# Value of strain along [001] under uniaxial stress giving a required minimum direct gap for Ta3SbO10 (Pmm2)

At which strain along [001] under uniaxial stress does the minimum direct gap of Ta3SbO10 (Pmm2) reach 1.54 eV, within 0.01 eV? Calculations with optB88-vdW in SIESTA answer this. Before these calculations, each structure was relaxed with PBEsol. The available settings are limited to -1.2, 0, +1.2 and +2.4 %.

The first run, at −1.2 %, gives 1.69 eV. The result of the first run, made at an end of the range, is too high. Only settings on one side are left, and +1.2 % comes next, giving 1.60 eV.

Taking the last two runs as a straight line, the target falls at about +2.8 %. The closest setting available, +2.4 %, yields 1.54 eV. This is within the tolerance. The search is complete after three runs.